**Candidates from crystals with the rock-salt structure with a required Young's modulus**

Among 13 crystals with the rock-salt structure, one with a Young's modulus of 271.66 GPa (tolerance 20.00 GPa) is sought. Candidates are calculated one after the other with r2SCAN in VASP. Earlier calculations provide the volume per atom for every candidate, as summarised below.

<table>
<tr><th>candidate</th><th>volume per atom (Å³)</th></tr>
<tr><td>InP</td><td>20.731</td></tr>
<tr><td>PaN</td><td>15.115</td></tr>
<tr><td>ThC</td><td>19.286</td></tr>
<tr><td>SrSe</td><td>30.947</td></tr>
<tr><td>SrTe</td><td>37.794</td></tr>
<tr><td>SnBi</td><td>31.471</td></tr>
<tr><td>KF</td><td>18.782</td></tr>
<tr><td>SrO</td><td>17.268</td></tr>
<tr><td>SrS</td><td>27.653</td></tr>
<tr><td>HgSe</td><td>23.758</td></tr>
<tr><td>VSi</td><td>14.454</td></tr>
<tr><td>HfC</td><td>12.433</td></tr>
<tr><td>MoC</td><td>10.371</td></tr>
</table>

Earlier results for crystals with the rock-salt structure show that those with a larger volume per atom mostly have a lower Young's modulus. This guides the choice of the next candidate. A first calculation, for SrTe, yields 55.36 GPa. This is too low, so a crystal with a smaller volume per atom is next: HgSe, whose volume per atom is 23.758 Å³. It gives 50.79 GPa. For HgSe the value moved the wrong way, which shows that the volume per atom is not the only factor. The search continues from here. Since the value is too low, the next candidate is HfC, with a smaller volume per atom of 12.433 Å³. Its result is 473.50 GPa. Following a straight line through the last two results, the target should lie near a volume per atom of 17.841 Å³. The closest remaining candidate, SrO at 17.268 Å³, gives 148.75 GPa. A straight line through the last two results places the target at a volume per atom of about 15.438 Å³. The closest remaining candidate is PaN (15.115 Å³), which gives 262.12 GPa. The search is complete after five runs, with this crystal as the result.